For InTe (single layer), the biaxial strain in its plane is sought at which the maximum zone-centre phonon frequency without LO shift comes to 212.15 cm⁻¹ (within 0.60 cm⁻¹). Calculations with LDA in CP2K were used for this. Apart from -2, -1, 0, +1 and +2 %, no settings are accessible to the runs.

The first run, at +1 %, gives 209.22 cm⁻¹.
This is too low, and from one run the direction to go is not known, so a second run is made at 0 %. It gives 211.95 cm⁻¹.
The target of 212.15 cm⁻¹ is thus met within tolerance, and the search stops here.